Among 11 crystals of three elements, we want one whose formation energy is -0.34 eV/atom, within 0.08 eV/atom. The formation energy comes from PBEsol calculations in VASP, one crystal at a time. Each candidate has a known mean atomic mass. You find it in the following table.

```
candidate	structure	mean atomic mass (u)
Ba2GeO4	Pnma	58.76
Si5Ge3C2	Cm	38.23
NaZnP	P4/nmm	39.78
YAlPb	Cmcm	107.70
Ni2Pd4Si3	Amm2	69.70
TiGe2O6	I4/mmm	32.12
ZrNbSi2	Pmmm	60.08
Al3GaTe4	I-42m	82.63
Ag2HgBi	F-43m	156.33
ZnBeS2	I-42d	34.63
SnPbAs2	I-42d	118.94
```

Among crystals of three elements, the formation energy is mostly higher where the mean atomic mass is higher. This is known from earlier results. We choose candidates with it in mind.

We start with SnPbAs2. Its formation energy comes out as 0.12 eV/atom. The result is too high. Next comes a crystal with a lower mean atomic mass. We take YAlPb (107.70 u) and get -0.38 eV/atom. So this crystal is the one we wanted. We stop.